### Matching a set band gap within a group of films that contain indium

Which of 13 films that contain indium has a band gap of 1.038 eV, within 0.050 eV? The band gap is calculated for one candidate at a time, with PBEsol in GPAW 26.7.0. The following table shows the mean nearest-neighbour distance for each candidate, taken from earlier calculations.

| candidate | crystal structure | film | mean nearest-neighbour distance (Å) |
|---|---|---|---|
| GaInSeS(100) | Pmn2_1 | 7.7 Å | 2.410 |
| InP(110) | zinc blende | 8.3 Å | 2.520 |
| LiIn(110) | CsCl type | 9.4 Å | 2.950 |
| InTlSe2(101) | I4/mcm | 10.4 Å | 2.692 |
| In5Sb2As3(110) | – | 11 Å, Sb at the surface | 2.639 |
| YScInN3(010) | Imm2 | 7.0 Å | 2.271 |
| In6AsP5(010) | Cm | 6.3 Å | 2.534 |
| AlIn4SbP4(100) | I-4 | 14.0 Å | 2.491 |
| Al2In3As5(100) | Imm2 | 6.3 Å | 2.521 |
| SrIn3(0001) | P6_3/mmc | 10.0 Å | 3.190 |
| Ba5Mg3In2Ge5(100) | – | 12 Å, In at the surface | 2.998 |
| InSb(110) | zinc blende | 13.9 Å | 2.805 |
| Ga3InAs4(010) | Cm | 10.2 Å | 2.469 |

Among films that contain indium, a larger mean nearest-neighbour distance mostly goes with a smaller band gap, according to earlier results. The search made use of this. The search starts with YScInN3(010). The result is 1.156 eV. The result is above the target. So the next candidate has a larger mean nearest-neighbour distance: GaInSeS(100), at 2.410 Å. It gives 1.142 eV. This exceeds the target. Ga3InAs4(010) is chosen next, since its mean nearest-neighbour distance of 2.469 Å is larger. The result is 1.068 eV. This crystal is the one sought. The search needed three runs in total.